**Matching a set ionisation energy within a group of films that contain hafnium**

Which of 10 films that contain hafnium has an ionisation energy of 4.569 eV, within 0.100 eV? The ionisation energy is calculated for one candidate at a time, with PBE in CP2K 2026.2. The table lists the candidates with their band gap. The values come from earlier calculations.

```
candidate,crystal structure,film,band gap (eV)
HfSiC2(11-20),R3m,8.3 Å,0.71
HfSiO4(100),I-4m2,7.5 Å,3.22
HfGeN2O(010),Cc,6.2 Å,1.88
HfTiO4(100),P-42_1m,4.8 Å,3.59
Hf3Se2O4(101),–,"9 Å, Se at the surface",1.49
Hf3W2O10(001),–,"8 Å, W at the surface",0.39
MgHf2IN3(110),P4/mmm,4.5 Å,1.11
MgHfN2(110),I-42d,5.1 Å,1.19
ZrHfO4(010),Pc,10.6 Å,4.01
Zr2Hf3O10(001),–,"8 Å, Zr at the surface",2.98
```

Earlier results for films that contain hafnium show that those with a larger band gap mostly have a higher ionisation energy. This trend guided the choice of candidates.

The first candidate is HfSiC2(11-20). Its ionisation energy is 3.637 eV.

This lies below the target. A larger band gap is needed. Hf3Se2O4(101) has 1.49 eV and gives 5.917 eV.

A linear estimate from the last two results gives a band gap of about 1.03 eV. The closest remaining crystal is MgHf2IN3(110), at 1.11 eV. Its result is 4.591 eV.

The crystal meets the condition. The search took three runs.